At which biaxial strain in the (10-10) plane does the density of HgS (P6_3mc) reach 7.81 g/cm³, within 0.01 g/cm³? Calculations with Stillinger-Weber in LAMMPS 22 Jul 2025 answer this. The available settings are limited to -1.5, -1, -0.5 and 0 %.

At 0 %, the first result is 7.69 g/cm³. It is known that stretching a crystal usually lowers its density. The value so far being too low, -0.5 % was chosen next and gave 7.72 g/cm³. Since the target was not yet reached, the search goes further to -1 %, which gives 7.77 g/cm³. A straight line through the last two runs reaches the target at about -1.40 %. The nearest available setting, -1.5 %, gives 7.80 g/cm³. This meets the target of 7.81 g/cm³ within the tolerance, and the search stops after four runs.